We determine the strain along [010] under uniaxial stress at which the minimum direct gap of GeSnO4 (Cmmm) reaches 0.78 eV to within 0.01 eV, using LDA calculations performed with Quantum ESPRESSO 7.5. Prior to these calculations, all structures had been relaxed using PBEsol. In the present work, only the settings -3, -1.5, 0, +1.5 and +3 % were accessible to calculation.

A first calculation is made at 0 %, giving 0.91 eV. The result exceeds the target. As the direction of the dependence is not yet known, a further run at −1.5 % is performed, yielding 0.99 eV. A linear estimate from the last two runs gives about +2.4 %. The nearest setting that can be used is +3 %, yielding 0.78 eV. The result agrees with the target of 0.78 eV within the tolerance, which concludes the search.